We sought the biaxial strain in the (100) plane at which the band gap of AlH3O3 (P2_1/c) reaches 5.73 eV to within 0.01 eV, using PBE+D3(BJ) calculations in GPAW. Runs are available at -3, -2, -1 and 0 % and at no other settings.

The search started at -2 %, where the value obtained was 5.81 eV.

As this exceeds the target and the direction of change was not yet known, we performed a further calculation at -1 %, which yielded 5.73 eV. With this value inside the tolerance, the search was concluded.